Finding the pressure that gives GaInN2 (P4/mmm) a chosen lattice parameter c

Using PBEsol in VASP, we look for the pressure that brings the lattice parameter c of GaInN2 (P4/mmm) to 4.429 Å, within 0.006 Å. You may choose only among 0, 5, 10 and 20 GPa, since no other settings can be run.

We start at 0 GPa. This gives 4.469 Å. To correct a value that is too high, we use the fact that pressure usually shortens the lattice parameters. This leads to 10 GPa, and the run gives 4.401 Å. A linear estimate from the last two runs puts the target near 5.9 GPa. The nearest setting we can use is 5 GPa. It gives 4.433 Å. This meets the tolerance, and the search finishes.